Among 8 crystals of four elements I want to find one with a density of states near the Fermi level of 0.441 states/eV per atom, within 0.009 states/eV per atom. The density of states near the Fermi level is computed with PBEsol+U in VASP 6.6.1 for one candidate after another. The crystal structures had been relaxed beforehand with a different method, LDA.

What I have to start with is the mean atomic mass of each candidate, listed below.

| candidate | structure | mean atomic mass (u) |
|---|---|---|
| ScV2CoH6 | Amm2 | 21.18 |
| YV2CoH6 | Amm2 | 25.58 |
| Sr2CrMoO6 | P4/mmm | 41.92 |
| Sr2NbMoO6 | P4/mmm | 46.01 |
| Sr2VMoO6 | P4/mmm | 41.81 |
| V2InCoH6 | Amm2 | 28.17 |
| Sr2TiMoO6 | P4/mmm | 41.51 |
| Sr2MnMoO6 | P4/mmm | 42.21 |

For crystals of four elements, I know from earlier results that the density of states near the Fermi level mostly falls as the mean atomic mass rises. Where I need a lower density of states near the Fermi level, I pick a candidate whose mean atomic mass is higher. The first candidate is ScV2CoH6. It gives 0.500 states/eV per atom. The result is too high. The next candidate should have a higher mean atomic mass, so I take V2InCoH6, with 28.17 u, and obtain 0.446 states/eV per atom. This is near enough to 0.441 states/eV per atom, and I take this crystal as the one sought.